**Finding a crystal with a given formation energy among crystals of space group Cmmm**

Task: find which of 11 crystals of space group Cmmm had a formation energy of -0.362 eV/atom, within 0.050 eV/atom. The formation energy was calculated with r2SCAN in GPAW, one candidate at a time.

Known from previous calculations, the volume per atom of the candidates was as follows.

```
candidate  volume per atom (Å³)
La2YTaO7                  14.74
NbW                       16.79
Ag2PbPBr                  25.30
AlMo                      15.16
AlAg                      16.79
TiTaSi2                   15.17
Sc2AlInN4                 10.95
ZrTiSi2                   16.26
GePbO4                    11.57
Ti3TaW4                   16.42
NbAl6Mo                   15.33
```

The next candidate was chosen using earlier results for crystals of space group Cmmm, in which a larger volume per atom mostly came with a higher formation energy.

The first crystal calculated was AlAg, with a result of 0.040 eV/atom. Too high, so a crystal with a smaller volume per atom was taken next: TiTaSi2 (volume per atom 15.17 Å³). It gave -0.374 eV/atom. Its result lay within the tolerance, so this was the crystal looked for. The search ended after two runs.